The share of Ge replaced by Sn is varied until the density of SiGe (Cm) lies within 0.030 g/cm³ of 4.399 g/cm³. The density is obtained with PET-OMat-S in UPET. Only the settings 0, 33.3, 66.7, 83.3 and 100 % are available for calculation.

At 83.3 %, the first run yields 4.317 g/cm³.
The result is below the target. A second run at 33.3 % is needed to find the direction. It gives 4.048 g/cm³.
Drawing a straight line through the last two runs gives about 99 %. At 100 %, the nearest available setting, the result is 4.390 g/cm³.
This is within the tolerance. The search is complete.